## Which of the crystals of space group Imm2 has the Debye temperature we need

I went looking among 10 crystals of space group Imm2 for one with a Debye temperature of 333.9 K (tolerance 20.0 K), running VASP with PBEsol on one candidate after another. Earlier calculations give the mean nearest-neighbour distance for each candidate, as follows:

| candidate | mean nearest-neighbour distance (Å) |
|---|---|
| AlB2As3 | 2.1377 |
| Al3Sb2As | 2.5361 |
| Hg3Te2Se | 2.7177 |
| Al3P2N | 2.0656 |
| AlB2N3 | 1.6143 |
| TaNbC2 | 2.2564 |
| Zn2BeSe2S | 2.2930 |
| AlB2P3 | 2.0327 |
| Ga3SbAs2 | 2.4797 |
| Al2Se2S | 2.2865 |

I chose with one rule in mind: for crystals of space group Imm2, earlier results show the mean nearest-neighbour distance and the Debye temperature mostly move in opposite directions, so a larger mean nearest-neighbour distance points to a lower Debye temperature.

The first candidate was Al3P2N. Its Debye temperature is 606.7 K. That was too high. I tried Zn2BeSe2S next, with a mean nearest-neighbour distance of 2.2930 Å, which is larger, and found 342.5 K. So this is the crystal I was looking for, and I stopped after two runs.